We looked for the biaxial strain in the (0001) plane that brings the volume per atom of Na2PdC2 (P-3m1) to 17.494 Å³ (tolerance 0.060 Å³), calculating with PBEsol in VASP 6.6.1. Only -1.2, 0, +1.2 and +2.4 % can be used as settings for the runs.

We started at 0 %, which gives 17.944 Å³.

So far the result is too high, and stretching a crystal usually gives it more volume. That points to -1.2 %, which gives 17.535 Å³. That is within the tolerance of the target, so the search stops here.